Which of 11 crystals that contain carbon has an elastic constant C44 of 140.82 GPa, within 4.00 GPa? To answer this, the elastic constant C44 was calculated one candidate at a time using PET-OMat-S in UPET 0.3.1.

Earlier calculations provide the formation energy of all the candidates, and these values are collected in the following table.

```
candidate,structure,formation energy (eV/atom)
HfMoCN,P3m1,-0.691
Li2Co3Ni3C2,P-4m2,-0.026
Ta2NbC3,P-62c,-0.153
V3Al2WC2,P3m1,-0.439
Ti2NbC2N,I4mm,-1.055
TiTa2WC2N2,P3m1,-0.589
Hf5CN4,I4/m,-1.681
TiAlWC,P6_3mc,-0.501
Ti2NbCN2,P3m1,-1.298
Na6SeC,P-6m2,0.118
Ti2VCN2,P-3m1,-1.242
```

The choice of candidates was guided by earlier results for crystals that contain carbon, which show that those with a higher formation energy mostly have a lower elastic constant C44.

I started with Na6SeC, and its elastic constant C44 comes out as 5.38 GPa. The result is too low, which points to a lower formation energy. The next candidate is therefore Ti2NbCN2, with a formation energy of −1.298 eV/atom, and it gives 164.80 GPa. According to a straight line through the last two results, a formation energy of about −1.085 eV/atom should meet the target. The closest of the remaining crystals is Ti2NbC2N, with −1.055 eV/atom, which gives 142.68 GPa. This is close enough to the target of 140.82 GPa, so this crystal is the one that was sought, found after three runs.